At what pressure does the density of CaH2 (fluorite) come to 1.911 g/cm³, give or take 0.008 g/cm³? This search answers the question with vdW-DF-C09 calculations run in SIESTA. Runs are available at 0, 1.5, 3 and 4.5 GPa and at no other settings.

The search opens with a run at 0 GPa, which gives 1.796 g/cm³. The value obtained so far is too low. Since pressure raises the density, the next run uses 3 GPa, which gives 1.909 g/cm³. This is within the tolerance, so the search is complete.